The exercise asked which of 12 crystals of space group Fm-3m that contain oxygen had a lattice parameter a of 8.0660 Å, within 0.0200 Å. The lattice parameter a was calculated with PBEsol in Quantum ESPRESSO, one candidate at a time. Before any runs were made, the mean atomic mass of every candidate was available, and the table listed it.

```
candidate  mean atomic mass (u)
La2ScAlO6                  44.6
Ca2TiReO6                  41.0
Ba2MgSO6                   42.7
Sr2HfGeO6                  52.2
Ba2LiReO6                  56.4
Na2NbVO6                   28.6
Sr2HfPbO6                  65.7
Sr2HfSnO6                  56.8
Ba2VSbO6                   54.3
CsLiTa2O6                  59.8
La2TiNiO6                  48.0
NaSr2ClO6                  33.0
```

Among crystals of space group Fm-3m that contain oxygen, earlier results showed that the lattice parameter a was mostly larger where the mean atomic mass was higher. The search followed this trend.

We began with Ba2MgSO6 and obtained 7.7991 Å. Since the value was below the target, the search moved to a higher mean atomic mass with Sr2HfSnO6, at 56.8 u, which gave 8.1517 Å. Treating the last two results as lying on a straight line suggested a mean atomic mass of about 53.4 u, so Ba2VSbO6, with 54.3 u, was calculated next, yielding 8.0800 Å. The result was within the tolerance of the target, which identified this crystal as the one sought.